### Which biaxial strain in the (0001) plane brings AlIn7Sb5P3 (P3m1) to the desired mean nearest-neighbour distance

For AlIn7Sb5P3 (P3m1), the aim was to find the biaxial strain in the (0001) plane at which the mean nearest-neighbour distance reaches 2.668 Å, to within 0.001 Å. The calculations were made with PBEsol in VASP. Runs are possible only at the following settings: 0, +0.8, +1.6 and +2.4 %.

The first run, at +0.8 %, gave 2.652 Å. It is known that stretching a crystal usually moves its atoms apart. As the value was too low, the next run used +1.6 %, and the result was 2.660 Å.

The last two runs, joined by a straight line, suggest about +2.40 %. At +2.4 %, the nearest setting available, the result was 2.668 Å. With 2.668 Å at +2.4 %, the target of 2.668 Å is met, after three runs.